To find a crystal among 14 crystals of three elements with a band gap of 1.40 eV (within 0.20 eV), I calculated candidates one at a time using MS2 in GPAW. The crystal structures had been relaxed with PBEsol before these calculations. Each candidate's mean atomic mass is already available and listed here.

```
candidate,structure,mean atomic mass (u)
TiHgPd2,Heusler,115.32
MnGaPt2,Heusler,128.71
CoMoSi,half-Heusler,60.99
SnSiO4,I4_1md,35.13
Li2AuGe,F-43m,70.87
MgZnSe2,P3m1,61.91
GeSn3O8,R3m,46.40
NaRhO2,R-3m,39.47
Ba2CuSe3,P-6,95.85
NaInCl4,R-3m,46.60
SrAs2O6,P-31m,37.05
TiTl2F6,P-3m1,63.40
Al3Sb2As,I-4m2,66.56
GaGeSn2,Cm,94.94
```

Earlier results for crystals of three elements show that those with a higher mean atomic mass mostly have a smaller band gap, which helps guide the choice.

A first run on MgZnSe2 yields 2.11 eV. With the last result too high, Li2AuGe follows (mean atomic mass 70.87 u, which is higher), and it gives 0.00 eV. The last two results, joined by a straight line, reach the target at a mean atomic mass of about 64.92 u. So next is TiTl2F6, with 63.40 u, giving 4.04 eV. From a linear estimate, the target should be near a mean atomic mass of 68.28 u. Among the remaining crystals, Al3Sb2As (66.56 u) is closest and gives 1.37 eV. Close enough: this is the crystal that was wanted.